### Screening crystals of the NiAs type for a target Fermi velocity

Among 15 crystals of the NiAs type, one with a Fermi velocity of 3.02 ×10⁵ m/s to within 0.30 ×10⁵ m/s is sought. Candidates are calculated one after another, using r2SCAN in GPAW 26.7.0. Structural relaxation preceded the calculations and was carried out with PBEsol.

Known values of the mean atomic mass are available for all candidates and are given in the following table.

\begin{tabular}{lr}
\hline
candidate & mean atomic mass (u) \\
\hline
ScTe & 86 \\
InBi & 162 \\
TiTe & 88 \\
TiSe & 63 \\
GaSb & 96 \\
PtBi & 202 \\
TiS & 40 \\
ZnTe & 96 \\
GaP & 50 \\
NiAs & 67 \\
NiSi & 43 \\
CuSn & 91 \\
MnAs & 65 \\
PdBi & 158 \\
NiSb & 90 \\
\hline
\end{tabular}

Among crystals of the NiAs type, a higher mean atomic mass has in earlier results mostly gone with a higher Fermi velocity, and the choice is made accordingly.

1. MnAs is calculated first. Its Fermi velocity is 4.59 ×10⁵ m/s.
2. This is above the target, so a crystal with a lower mean atomic mass is taken next: TiS, with a mean atomic mass of 40 u. It gives 2.83 ×10⁵ m/s.

The result agrees with the target of 3.02 ×10⁵ m/s within the tolerance, and this crystal is therefore the one that was sought.